Among 13 crystals that contain molybdenum, which one has a shear modulus of 22.9 GPa to within 5.0 GPa? I find out by calculating candidates one by one with PET-OMat-S, in UPET.

The following table collects the formation energies of the candidates, taken from earlier calculations.

```
candidate	formation energy (eV/atom)
TiNi9Mo2 (R3m)	-0.16
In2WMoAs2 (C2/m)	0.28
TaCo4Ni2Mo (Amm2)	-0.17
W3Mo2Si10 (C2/m)	-0.39
HfMoP2 (Imm2)	-0.90
MoSiGe (Cmmm)	-0.27
ZnMo3N (Pm-3m)	-0.11
MoTe2 (Pa-3)	0.13
TaWMoP3 (P3m1)	-0.66
VMoN2 (Pmm2)	-0.85
Mo3Te (Fm-3m)	0.48
TaNbCo12Mo2 (P-6m2)	-0.14
AlMo2N3 (R32)	-0.51
```

Earlier results for crystals that contain molybdenum show that those with a higher formation energy mostly have a lower shear modulus, and I use this to guide the choice.

The first candidate is ZnMo3N, and its shear modulus comes out as 105.9 GPa. Too high. I therefore pick Mo3Te, whose formation energy is higher at 0.48 eV/atom, and obtain 25.2 GPa. This crystal meets the target of 22.9 GPa, so the search ends here.